Control of Young's modulus in ZrSiC2 (P3m1) by strain along [11-20] under uniaxial stress

Problem: determine the strain along [11-20] under uniaxial stress that gives ZrSiC2 (P3m1) a Young's modulus of 141.0 GPa ± 0.5 GPa. Method: PBEsol, as run in Quantum ESPRESSO. For this question, the available settings are -1.2, 0, +1.2 and +2.4 % only.

We begin at -1.2 %, which yields 136.2 GPa.
Since the first run sat at the end of the available range and fell short of the target, the remaining candidates all lie on one side. +1.2 % is taken next and yields 144.0 GPa.
From a linear estimate based on the last two runs, the target should be reached at roughly +0.3 %. The nearest available setting is 0 %, so the next run is made there. It gives 141.1 GPa.
This meets the target of 141.0 GPa within the tolerance. The search is complete.